This search looks for the strain along [010] under uniaxial stress that brings the uniaxial stress of Sc2GeTe3Se (Imm2) to −5.70 GPa (tolerance 0.50 GPa). Calculations use LDA in GPAW. The available settings are limited to -3, -1.5, +1.5 and +3 %, and the answer must be sought among these.

First run at +1.5 %: 2.19 GPa. With the value too high and knowing that more stretching needs more tensile stress, we step over to −1.5 %. That run gives −2.58 GPa. Drawing a straight line through the last two points puts the target near −3.5 %. So next is −3 %: −5.58 GPa. This falls within the tolerance of the target, and the search ends after three runs.